Calculations at the PBEsol level with Quantum ESPRESSO were used to find the biaxial strain in the (110) plane for which the minimum direct gap of CaLaAlO4 (I4mm) equals 3.11 eV to within 0.01 eV. The structures used here were obtained from a preceding relaxation with PBE. Only the settings 0, +1, +2 and +3 % could be sampled in the calculations.

The search was started at 0 %, where 3.38 eV was found.

The first run sat at the edge of the available settings and exceeded the target. The search therefore moved inward to +2 %, where the result was 3.20 eV.

A linear estimate from the previous two runs suggests +3.0 %. Accordingly, +3 % was chosen as the nearest available setting, yielding 3.10 eV.

This is within the tolerance, and the search was therefore ended.